The task is to find the pressure that gives In (I4/mmm) a lattice parameter a of 3.313 Å, to within 0.007 Å. The runs use r2SCAN in VASP. Calculations are available only at the following settings: 0, 1, 2 and 4 GPa.

A first calculation at 4 GPa yields 3.260 Å.
So far the result is too low. It is known that pressure usually shortens the lattice parameters. The search therefore continues with 2 GPa and obtains 3.312 Å.
Here the result meets the tolerance, and the search ends.